Among 12 crystals that contain tin, we look for a maximum zone-centre phonon frequency without LO shift of 370.4 cm⁻¹, within 20.0 cm⁻¹, and run MACE-MPA-0 in MACE on one candidate at a time.

We start from the mean atomic mass, which the table gives for each candidate.

| candidate | structure | mean atomic mass (u) |
|---|---|---|
| BaZr2SnO6 | Cmcm | 53.4 |
| Ni3Sn3Bi | Cm | 105.9 |
| Co6SiGeSn | P-6 | 63.7 |
| Ga2CdSnO6 | P-6m2 | 46.7 |
| LiZnSn2 | P-3m1 | 77.4 |
| LaAlSnPbO6 | F-43m | 58.8 |
| SnO2 | fluorite | 50.2 |
| BaZrTiSnO6 | F-43m | 49.1 |
| SiSn3O8 | Immm | 42.7 |
| Ge5Sn4Pb | R3m | 104.5 |
| NaLaSn2O6 | I-42m | 49.5 |
| Zn2SnSe3 | Immm | 81.1 |

The search draws on earlier results for crystals that contain tin, in which the maximum zone-centre phonon frequency without LO shift is mostly lower where the mean atomic mass is higher.

Our first calculation, on BaZr2SnO6, returns 735.7 cm⁻¹.

Too high. The next candidate, Zn2SnSe3, has a higher mean atomic mass (81.1 u) and yields 141.8 cm⁻¹.

From a linear estimate, the target lies at a mean atomic mass of about 70.4 u. Among the candidates left, Co6SiGeSn is closest with 63.7 u, giving 362.1 cm⁻¹.

The search ends with Co6SiGeSn, at 362.1 cm⁻¹, after three runs.